The question is which strain along [010] under uniaxial stress brings the transverse strain of Mo4Se5S3 (Cm) to -0.28 %, within 0.03 %. Each run uses LDA in CP2K. Runs can be made at -1, -0.5, +0.5 and +1 % and at no other settings.

The search starts at -0.5 % and gets 0.12 %. The current value is too high. As a crystal that is stretched in one direction usually shrinks across it, the search steps to +0.5 % and obtains -0.13 %. The last two runs, joined by a straight line, point to about +1.10 %. +1 % is the closest available and gives -0.27 %. The result lies within tolerance, and the search is complete after three runs.